### Target uniaxial stress for ZrTi2CN2 (P3m1): search over the strain along [1-100] under uniaxial stress

Sought is the strain along [1-100] under uniaxial stress at which ZrTi2CN2 (P3m1) has a uniaxial stress of -9.227 GPa (within 0.900 GPa). Calculations with r2SCAN in VASP 6.6.1 are used for this. No settings other than -2, -1, +1 and +2 % are accessible for the runs.

First, +1 % is tried. This gives 4.280 GPa. It is known that more stretching needs more tensile stress. With the current value too high, the search was therefore moved to -1 %, which gave -4.408 GPa. The last two runs are joined by a straight line, which meets the target at about -2.1 %. The nearest setting, -2 %, gives -8.916 GPa. The result lies close enough to the target, and no further runs are needed. In total, three runs were made.